Which of 17 crystals of four elements comes to a degree of spin polarisation near the Fermi level of 60.9 %, within 4.0 %, was determined through successive r2SCAN calculations in VASP, one candidate per run.

The candidates and their mean nearest-neighbour distance, as known from earlier calculations, are set out below.

```
candidate   structure  mean nearest-neighbour distance (Å)
ZrCr2MoN4        P3m1                                2.138
Sr2FeBiO6       Fm-3m                                2.169
InCoAgAu        F-43m                                2.807
MnFeBi2O6         R-3                                2.037
AlFe6SnC2       Fm-3m                                2.083
BaSrRu2O6      P4/mmm                                2.145
Sc2TiNbAg4       Pmm2                                2.898
LiLaRu2O6        Imm2                                2.032
La2CrNiO6       Fm-3m                                2.075
HfCoIrSi2        Cmme                                2.385
Co3Ni3PtW       P-4m2                                2.537
Al5CoNi3Cu       P4mm                                2.476
ZrVSiC            R3m                                2.261
Ba2RuSnO6       Fm-3m                                2.197
Zn2CdCuO4        P3m1                                1.987
CoNi4Pd2Pt       P4mm                                2.490
CoPb2TeO6       Fm-3m                                2.112
```

Among crystals of four elements, a larger mean nearest-neighbour distance has in earlier results mostly gone with a lower degree of spin polarisation near the Fermi level, which served as a guide in choosing the next candidate.

1. Starting with Sr2FeBiO6, the calculation gives a degree of spin polarisation near the Fermi level of 46.7 %.
2. Too low a value calls for a smaller mean nearest-neighbour distance, so La2CrNiO6, with 2.075 Å, follows and gives 100.0 %.
3. A straight line through the last two results puts the target at a mean nearest-neighbour distance of about 2.144 Å. Of the remaining candidates, BaSrRu2O6 comes closest with 2.145 Å, and it gives 61.5 %.

Its result meets the target of 60.9 % within the tolerance, which identifies it as the crystal sought.